### Screening crystals of space group Pm-3n for a given Debye temperature

Which of these 9 crystals of space group Pm-3n has a Debye temperature of 419.5 K, within 3.0 K? We calculate the Debye temperature with MACE-MPA-0 in MACE 0.3.16, one candidate at a time. The mean atomic mass of all candidates is known beforehand and is given in the table.

| candidate | mean atomic mass (u) |
|---|---|
| Ta3Pt | 184 |
| TcW3 | 162 |
| Mo3Ge | 90 |
| Ta3Pd | 162 |
| Nb3Cd | 98 |
| PtW3 | 187 |
| Nb3In | 98 |
| Ta3Ir | 184 |
| Hf3Pt | 183 |

Earlier results for crystals of space group Pm-3n suggest a trend: a higher mean atomic mass usually comes with a lower Debye temperature. The choice of candidates follows this trend.

For TcW3, our first candidate, the calculation gives 339.1 K. The result is below the target, so the next candidate should have a lower mean atomic mass. We take Nb3Cd, whose mean atomic mass is 98 u, and get 303.4 K. The result for Nb3Cd moved away from the target, against the rule of thumb. So mean atomic mass is not all that counts, and we carry on with the search. We fell short, so next comes Mo3Ge, whose mean atomic mass of 90 u is lower. Its result is 418.8 K. This crystal is the one we were looking for, since its result lies within the tolerance of the target.